Finding a crystal with a given band gap among crystals that contain tantalum

The aim is to find a crystal among 12 crystals that contain tantalum whose band gap is 3.575 eV, accurate to 0.200 eV. Candidates are run one at a time with RPBE in Quantum ESPRESSO 7.5. The crystal structures were relaxed beforehand with PBE. The mean atomic mass of all candidates is already available, as shown in the following table.

<table>
<tr><th>candidate</th><th>mean atomic mass (u)</th></tr>
<tr><td>NaLiTaNbO6 (C2)</td><td>39.98</td></tr>
<tr><td>KTaO3 (cubic perovskite)</td><td>53.61</td></tr>
<tr><td>Li2TaNbO6 (R3)</td><td>38.37</td></tr>
<tr><td>HfTaCN (R3m)</td><td>96.36</td></tr>
<tr><td>NaLiTa2O6 (R3)</td><td>48.78</td></tr>
<tr><td>Ba4TaGaO8 (C2/m)</td><td>66.28</td></tr>
<tr><td>TaNbO4 (Cmmm)</td><td>56.31</td></tr>
<tr><td>TaAlO4 (I-4m2)</td><td>45.32</td></tr>
<tr><td>TaWO4 (Cmmm)</td><td>71.46</td></tr>
<tr><td>HfTi2Ta2N5 (R3m)</td><td>70.62</td></tr>
<tr><td>ScTaPb2O6 (Fm-3m)</td><td>73.63</td></tr>
<tr><td>Li5TaO5 (C2/m)</td><td>26.88</td></tr>
</table>

Among crystals that contain tantalum, a higher mean atomic mass has mostly gone with a smaller band gap in earlier results. We use this to choose the next candidate.

For Li5TaO5, the first candidate, the calculated band gap is 3.842 eV.

The result is too high. Choosing a higher mean atomic mass, we take Li2TaNbO6, whose mean atomic mass is 38.37 u, and get 3.567 eV.

That matches the target of 3.575 eV, and the search stops after two runs.